Finding the right biaxial strain in the (001) plane for a chosen mean nearest-neighbour distance in HfN (rock salt)

At which biaxial strain in the (001) plane does the mean nearest-neighbour distance of HfN (rock salt) reach 2.2548 Å, to within 0.0009 Å? Calculations with PBE in VASP can answer that. Not every setting is open to calculation. Runs can be carried out at 0, +0.75, +1.5 and +2.25 % only.

Starting at 0 %, the calculation gives 2.2672 Å. With the first run at a limit of the range and its value too high, the remaining candidates all lie on one side. Trying +0.75 % next gives 2.2609 Å. A linear estimate puts the target at about +1.48 %. With +1.5 % as the closest available setting, the calculation returns 2.2550 Å. That is within the tolerance, so the search ends after three runs.